I search for the pressure that brings the volume per atom of YSe (rock salt) to 22.784 Å³ ± 0.020 Å³, calculating with PBEsol in ABINIT. Runs are available at 0, 0.5, 1 and 1.5 GPa and at no other settings.

I start at 0 GPa and obtain 23.036 Å³.

Result so far: too high. It is known that pressure lowers the volume per atom, which points to 1 GPa. That run gives 22.779 Å³.

That is within the tolerance, so the search ends here.